# Screening crystals of three elements for a chosen minimum direct gap

Which of 10 crystals of three elements has a minimum direct gap of 2.06 eV, within 0.10 eV? The minimum direct gap is calculated with SCAN in GPAW, one candidate at a time. Relaxation of the structures was done separately, with PBE. The candidates and their known mean atomic mass are as follows:

```
candidate        mean atomic mass (u)
Pb2SeS (R3m)                      131
GaAlP2 (P-4m2)                     40
BaMg2P2 (P-3m1)                    50
CaTiO3 (P4mm)                      27
SiGeO4 (F-43m)                     27
Ga2AsP (C2/m)                      61
AlGa2As3 (Imm2)                    65
LuTaO4 (Cmmm)                      70
ScGaN2 (C2/m)                      36
Y3AlN4 (P-43m)                     44
```

Among crystals of three elements, a higher mean atomic mass mostly goes with lower values of minimum direct gap, according to earlier results. The search uses this.

The first result, for SiGeO4, is 4.76 eV. This is above the target. A candidate with a higher mean atomic mass should help, and AlGa2As3 has one, at 65 u. Its result is 1.02 eV. Through the last two results, a straight line meets the target near a mean atomic mass of 54 u. BaMg2P2, with 50 u, is closest of those left and gives 2.11 eV. This crystal is the one looked for, found after three runs.